Which of 12 crystals that contain vanadium has a net spin moment per atom of 0.19 μB, to within 0.02 μB? We calculate the net spin moment per atom with r2SCAN in VASP 6.6.1, one candidate at a time. We take the structures as relaxed with PBE, a separate method from the one behind the tabulated values. We already have the density of states near the Fermi level for each candidate from previous calculations:

| candidate | structure | DOS within 0.2 eV of the Fermi level (states/eV per atom) |
|---|---|---|
| VWN2 | P4/mmm | 0.624 |
| Ba2VNiO6 | P4/mmm | 0.321 |
| Sc2V2SiGe | P4mm | 0.564 |
| VCdN2 | R-3m | 0.249 |
| V3C2F | P-4m2 | 0.555 |
| Sr2VO4 | I4/mmm | 0.299 |
| VN | zinc blende | 1.111 |
| VCo2Sn | Heusler | 0.805 |
| MgVHg6 | P-6m2 | 0.586 |
| VMnN2 | R-3m | 0.556 |
| V6CoCu | P-6m2 | 1.236 |
| Ta3VCrC5 | R3m | 0.324 |

For crystals that contain vanadium, previous results suggest that the net spin moment per atom is mostly larger where the density of states near the Fermi level is higher. The choice is guided by this.

The search begins with VN, which gives 0.62 μB. That is too high, so next we take a crystal with a lower density of states near the Fermi level: VWN2, whose density of states near the Fermi level is 0.624 states/eV per atom. It gives 0.36 μB. From a straight line through the last two results, the target should lie at a density of states near the Fermi level of about 0.306 states/eV per atom. Among the remaining crystals, Sr2VO4 is closest with 0.299 states/eV per atom. Its result is 0.14 μB. A straight line through the last two results puts the target at a density of states near the Fermi level of about 0.373 states/eV per atom. Of the candidates left, Ta3VCrC5 comes nearest (0.324 states/eV per atom), and it gives 0.19 μB. Since the result lies within the tolerance, this is the crystal sought and no further candidates need checking.